For MgZnAl4O8 (F-43m), we search for the share of Al replaced by Sc that gives a Debye temperature of 696.8 K within 4.0 K. The calculations use rigid-ion Morse in LAMMPS 22 Jul 2025. Only the settings 25, 50, 75 and 100 % are open to calculation.

Our first run uses 100 % and returns 625.0 K.

A first result below the target at the outermost setting leaves only one direction open. The search therefore turns to 50 % and finds 672.8 K.

From a linear estimate through the last two runs, the target lies at about 25 %. The closest setting we can use is 25 %, which gives 695.8 K.

The value falls within the tolerance, and the search concludes here.

The following table gathers all runs from this section in the order of their execution.

```
share replaced (%)  elastic Debye temperature (K)
100                                         625.0
50                                          672.8
25                                          695.8
```